# Locating the pressure that yields a desired band gap for ZnAl2O4 (spinel)

Using Quantum ESPRESSO with PBEsol, we search for the pressure that brings the band gap of ZnAl2O4 (spinel) to 4.20 eV within 0.02 eV. No setting other than 0, 3, 6 and 12 GPa can be sampled.

The search begins at 0 GPa, with a result of 3.98 eV.

The opening run at the edge of the range produced a value that is too low. With one side excluded, the search continues at 6 GPa, which yields 4.19 eV. With 4.19 eV at 6 GPa, the target is reached. In total, two runs were needed.